Required biaxial strain in the (100) plane for a given volume per atom of La4Y2O9 (C2/m)

For La4Y2O9 (C2/m) I looked for the biaxial strain in the (100) plane that gives a volume per atom of 15.20 Å³, accepting a deviation of up to 0.01 Å³. The calculations were done with r2SCAN in VASP. I can run the calculation at -2.25, -1.5, -0.75 and 0 % and at no other setting.

My first setting was 0 %, which gives 15.39 Å³. The value so far is too high. Since stretching a crystal usually gives it more volume, I moved to −1.5 %, which gave 15.20 Å³. This value is acceptable, and I stopped the search.